The in-plane stress of TiGeO4 (I-4m2) depends on the biaxial strain in the (001) plane. Using PBEsol in VASP, we search for the setting that brings it to -3.6 GPa, within 0.7 GPa. Each run must use one of the following settings: -2.4, -1.2, +1.2 and +2.4 %.

The first run, at +2.4 %, gives 6.4 GPa.

It is known that more stretching needs more tensile stress. With the present value too high, the search therefore continues with -1.2 %, and the result is -3.6 GPa.

This agrees with the target of -3.6 GPa within the tolerance, which concludes the search after two runs.